I want to find, among 8 films with (11-20) faces, one with a surface energy of 0.550 J/m², within 0.040 J/m². I compute the candidates one after another with PET-OMAD-S in UPET.

Earlier calculations give the following mean nearest-neighbour distance for the candidates.

```
candidate         crystal structure    film  mean nearest-neighbour distance (Å)
MgCdS2(11-20)                  P3m1   4.0 Å                                2.397
Al2O3(11-20)                    R3m  10.6 Å                                1.810
TaWC(11-20)                    P3m1   4.6 Å                                2.080
Al2In(11-20)              CdI2 type   4.5 Å                                2.884
MgHfIn2O6(11-20)              P-3m1   7.0 Å                                2.031
Ga2AsP(11-20)                   R3m   3.9 Å                                2.328
LiTaO3(11-20)                   R3c  10.4 Å                                1.895
Ca2N(11-20)                    R-3m  10.7 Å                                2.264
```

Guide for the search: among films with (11-20) faces, earlier results show that a larger mean nearest-neighbour distance mostly comes with a lower surface energy.

1. My first calculation is for LiTaO3(11-20). It gives 1.334 J/m².
2. Too high. The next candidate has a larger mean nearest-neighbour distance: Ca2N(11-20) (2.264 Å). The result is 0.738 J/m².
3. Linear estimate from the last two results: the target at a mean nearest-neighbour distance near 2.380 Å. The closest remaining candidate is MgCdS2(11-20), with 2.397 Å, and it yields 0.430 J/m².
4. Drawing a straight line through the last two results gives a mean nearest-neighbour distance of about 2.345 Å for the target. Of those left, Ga2AsP(11-20) is closest, at 2.328 Å. The result is 0.627 J/m².

After four runs I end the search here. By the results so far and the rule I followed, the mean nearest-neighbour distance of the wanted crystal should lie between 2.328 Å and 2.397 Å. None of the remaining candidates has a value in that range. The nearest I came was 0.627 J/m², for Ga2AsP(11-20).